**What biaxial strain in the (10-10) plane gives InAs (wurtzite) the mean nearest-neighbour distance we are after**

You wanted to know what biaxial strain in the (10-10) plane brings the mean nearest-neighbour distance of InAs (wurtzite) to 2.625 Å, give or take 0.001 Å. I ran GFN1-xTB calculations in tblite to find out. We can run at -0.8, 0, +0.8 and +1.6 %, but not at anything in between or beyond those.

A first calculation at 0 % came out at 2.633 Å. So far the value had come out too high. As stretching a crystal usually moves its atoms apart, the sensible next step was -0.8 %, and that run gave 2.625 Å. That falls within the tolerance, so no further runs were needed.